Screening of crystals of the Cu3Au type that contain gold for a wanted volume per atom

Which of 8 crystals of the Cu3Au type that contain gold has a volume per atom of 16.4 Å³, within 0.1 Å³, is determined with LDA in VASP, the volume per atom being calculated for one candidate at a time.

Each candidate is listed below with its mean atomic mass, known in advance.

```
candidate,mean atomic mass (u)
Ag3Au,130
Li3Au,54
AuRe3,189
Cu3Au,97
CuAu3,164
Hf3Au,183
Au3Pd,174
AuTc3,122
```

Earlier results for crystals of the Cu3Au type that contain gold show that a higher mean atomic mass mostly goes with a larger volume per atom. This is used to guide the choice.

The first candidate is Hf3Au, for which a volume per atom of 19.0 Å³ is obtained. The value lies above the target. The next candidate, AuTc3, has a lower mean atomic mass (122 u) and yields 14.3 Å³. The last two results, joined by a straight line, suggest a mean atomic mass of about 149 u. Among those left, CuAu3 (164 u) is closest, and it gives 15.3 Å³. Too low a value is obtained, so the search moves to a higher mean atomic mass. For Au3Pd, with 174 u, the result is 15.9 Å³. No crystal was found. To reach 16.4 Å³, a mean atomic mass between 174 u and 183 u would be required according to the results and the search rule, and no untried candidate has one. The value for Au3Pd, 15.9 Å³, came closest.